The aim here is to find at which pressure the minimum direct gap of MgZn2O3 (Imm2) comes to 3.29 eV, within 0.01 eV. I answer this with mBJ calculations in VASP. All calculations start from structures that I relaxed previously with r2SCAN. Calculations can be carried out only at the following settings: 0, 5, 10, 15 and 20 GPa.

The first run, at 20 GPa, gave 3.48 eV. Starting from an extreme setting gave a value that was too high. With every remaining setting on one side, 15 GPa was tried next, and the result was 3.43 eV. The last two runs, joined by a straight line, point to about 1.0 GPa. At 0 GPa, the closest available setting, I obtained 3.28 eV. This lies within the tolerance around the target of 3.29 eV, so I ended the search after three runs.